**Search for the biaxial strain in the (0001) plane at which TaNbC2 (R-3m) reaches a set volume per atom**

Using MACE 0.3.16 with MACE-MPA-0, I determine at which biaxial strain in the (0001) plane the volume per atom of TaNbC2 (R-3m) is 11.794 Å³, to within 0.020 Å³. I can run the calculations only at the following settings: 0, +1.2, +2.4 and +3.6 %.

My first calculation is at 0 %, with a result of 11.324 Å³. The result so far is too low. Since stretching a crystal usually gives it more volume, I move to +1.2 %, which gives 11.478 Å³. From a straight line through the last two results, I expect the target near +3.7 %. At +3.6 %, the nearest setting I can use, the result is 11.797 Å³. With this the target is met, and I close the search after three runs.